Picking a crystal from crystals that contain oxygen by its band gap

The question is which of 15 crystals that contain oxygen has a band gap of 5.11 eV, within 0.20 eV. I calculated candidates one at a time using r2SCAN+rVV10 in the unnamed code.

The candidates, with their known mean atomic mass:

| candidate | mean atomic mass (u) |
|---|---|
| LaTiO2N (Imma) | 46.56 |
| Cs2O (R-3m) | 93.94 |
| HfSiO4 (I4_1/amd) | 45.10 |
| BaZrO3 (cubic perovskite) | 55.31 |
| PbO (Pbcm) | 111.60 |
| BaTiO3 (R3m) | 46.64 |
| K2WO4 (C2/m) | 46.58 |
| MgO (R-3m) | 20.15 |
| Mg2ZnO3 (Immm) | 27.00 |
| NaNbO3 (P4/mbm) | 32.78 |
| SrTiO3 (I4/mcm) | 36.70 |
| Li2O (antifluorite) | 9.96 |
| SiO2 (R32) | 20.03 |
| Na2CrO4 (Cmcm) | 23.14 |
| WO3 (Pm-3m) | 57.96 |

I chose the next candidate using a trend from earlier results for crystals that contain oxygen: where the mean atomic mass is higher, the band gap is mostly smaller.

First candidate: BaZrO3, with 3.74 eV. Since the result is below the target, I picked NaNbO3, with a lower mean atomic mass of 32.78 u. Its result is 2.13 eV. The result for NaNbO3 moved away from the target, against the rule of thumb, so mean atomic mass is not all that counts. I continued the search. To bring the value up I chose SiO2, with a lower mean atomic mass (20.03 u). It gives 6.21 eV. A straight line through the last two results puts the target at a mean atomic mass of about 23.47 u. The nearest candidate left is Na2CrO4 (23.14 u), and it gives 3.10 eV. Below the target, so I went to a lower mean atomic mass. MgO (20.15 u) gives 5.00 eV. That matches the target of 5.11 eV within the tolerance, so this crystal is the one, found after five runs.